## Finding the share of O replaced by Cl that gives TiO2 (I4/mmm) a target lattice parameter a

I wanted to find the share of O replaced by Cl at which TiO2 (I4/mmm) has a lattice parameter a of 8.6182 Å, give or take 0.0200 Å, and used LDA in VASP to get there. My runs are limited to 0, 4.17, 6.25 and 12.5 %, with nothing in between.

I started at 4.17 % and got 8.6704 Å. That is too high, and one run doesn't tell me which way to go, so I made a second run at 6.25 %. It gives 8.7349 Å.

Wrong direction. Going to 0 %, on the other side, gives 8.5872 Å. Neither 0 % nor 4.17 % is within the tolerance, although 8.6182 Å lies between their results and there is no setting in between. 0 % is the closest, giving 8.5872 Å. Linear interpolation gives about 1.6 % for the target.

Here are all the runs I just described, in the order I made them:

```
share replaced (%),a (Å)
4.17,8.6704
6.25,8.7349
0,8.5872
```